# Identifying a crystal with a given ionisation energy among films with (010) faces that contain selenium

Which of 8 films with (010) faces that contain selenium has an ionisation energy of 5.691 eV (tolerance 0.060 eV)? Candidates are evaluated sequentially with r2SCAN in the unnamed plane-wave code. The calculations used structures relaxed at the PBEsol level. The band gap of the candidates, known from previous calculations, is listed below.

\begin{tabular}{lrrr}
\hline
candidate & crystal structure & film & band gap (eV) \\
\hline
HfTiSe4(010) & Pc & 19.4 Å & 0.5 \\
Zn5TeSe2S2(010) & Imm2 & 4.0 Å & 2.3 \\
PdSeS(010) & Pca2\_1 & 5.7 Å & 1.0 \\
Zn2SeS(010) & Cm & 9.7 Å & 2.7 \\
Pt2TeSe2S(010) & Cm & 3.8 Å & 0.7 \\
Mg5Se2S3(010) & Cm & 8.2 Å & 3.6 \\
Ge4Sn2Te3Se3(010) & Cm & 12.5 Å & 0.6 \\
Na2CeYSe4(010) & C2/m & 4.2 Å & 0.9 \\
\hline
\end{tabular}

Earlier results for films with (010) faces that contain selenium show that a larger band gap mostly accompanies a higher ionisation energy. This trend guides the choice of candidates.

The first candidate, Pt2TeSe2S(010), gives an ionisation energy of 4.936 eV. The result is too low. Next is a crystal with a larger band gap: Zn5TeSe2S2(010), with 2.3 eV. It gives 5.388 eV. A linear estimate in band gap gives about 3.4 eV. The best match left is Mg5Se2S3(010) (3.6 eV), with 6.580 eV. The last two points, taken as linear, give a band gap of about 2.6 eV for the target. The nearest remaining candidate, Zn2SeS(010) with 2.7 eV, gives 6.098 eV. We find no crystal that meets the criterion. The expected band gap lies between 2.3 eV and 2.7 eV, as inferred from the computed values and the rule used to select candidates. None of the candidates not yet computed has a band gap in that range. The closest computed value, 5.388 eV, belongs to Zn5TeSe2S2(010).